ZrTi3O8 (C222): setting the lattice parameter b through the choice of share of Ti replaced by Hf

The aim was a lattice parameter b of 10.3655 Å for ZrTi3O8 (C222), to within 0.0400 Å, by adjusting the share of Ti replaced by Hf. The calculations used PBE+U in SIESTA 5.4.2. The available settings are limited to 0, 33.3, 66.7 and 100 %, so the answer has to be taken from among these.

At 66.7 %, the calculation gives 10.4593 Å. Too high, but with only one run the direction is unknown. A run at 33.3 % gave 10.2559 Å. The search ends without a suitable setting. The target of 10.3655 Å lies between the results for 33.3 % and 66.7 %, which are neighbouring settings, but neither result falls within the tolerance. The closer of the two is 66.7 %, with 10.4593 Å. A linear interpolation between the two results reaches the target at roughly 51 %.